The aim was to find the pressure at which the band gap of Sr2AlBiO6 (Fm-3m) reached 0.914 eV, within 0.030 eV. This was determined by calculations with PBE in GPAW 26.7.0. These calculations were performed on structures relaxed in advance with r2SCAN. Only the settings 0, 3, 6 and 9 GPa were accessible to the calculations.

The initial setting was 0 GPa, for which 0.417 eV was obtained.

Because the opening run sat at an extreme of the range and its result fell short of the target, the search continued from the one side left open. Setting 6 GPa was tried next and yielded 0.764 eV.

From a linear estimate based on the last two runs, the target was expected at about 8.6 GPa. The next run, at 9 GPa, gave 0.925 eV.

This value satisfied the tolerance set for the target, and the search finished after three runs in total.

The following table records every run in the sequence in which it was carried out.

<table>
<tr><th>pressure (GPa)</th><th>band gap (eV)</th></tr>
<tr><td>0</td><td>0.417</td></tr>
<tr><td>6</td><td>0.764</td></tr>
<tr><td>9</td><td>0.925</td></tr>
</table>